### A search of films that contain selenium for a given electron affinity

Which of 10 films that contain selenium reaches an electron affinity of 4.4 eV, within 0.1 eV? Candidates are calculated one after another with HSE06@PBE in GPAW 26.7.0. All structures had been relaxed with PBE before these calculations. The table lists the band gap of every candidate, taken from earlier calculations.

| candidate | crystal structure | film | band gap (eV) |
|---|---|---|---|
| Li3LaSeC(11-20) | P3m1 | 8.1 Å | 1.76 |
| Zn4SeS3(010) | Cm | 9.8 Å | 3.22 |
| AgSbTeSe(11-20) | P3m1 | 6.4 Å | 0.75 |
| MgCdSe2(10-10) | P6_3mc | 3.7 Å | 3.06 |
| GeSnTeSe(11-20) | R3m | 6.4 Å | 0.94 |
| MgCd2Se3(10-10) | P6_3mc | 3.8 Å | 2.84 |
| Zn2CdSeS2(100) | Imm2 | 8.0 Å | 2.80 |
| GeSe2(100) | Fdd2 | 6.9 Å | 1.75 |
| Cd5SeS4(11-20) | R3m | 8.5 Å | 2.39 |
| GeSn2Te2Se(11-20) | P3m1 | 8.7 Å | 1.07 |

For films that contain selenium, earlier results link a larger band gap to a smaller electron affinity in most cases. This trend guides which candidate comes next.

1. The first candidate is MgCdSe2(10-10), with an electron affinity of 3.4 eV.
2. GeSe2(100) follows, chosen for its smaller band gap of 1.75 eV. Result: 4.0 eV.
3. From a straight line through the last two points, the target lies at a band gap of roughly 0.88 eV. GeSnTeSe(11-20), with 0.94 eV, comes closest and gives 4.1 eV.
4. The value is too low. AgSbTeSe(11-20), whose band gap is smaller at 0.75 eV, gives 4.3 eV.

This is close enough to 4.4 eV. The crystal sought has been found after four runs.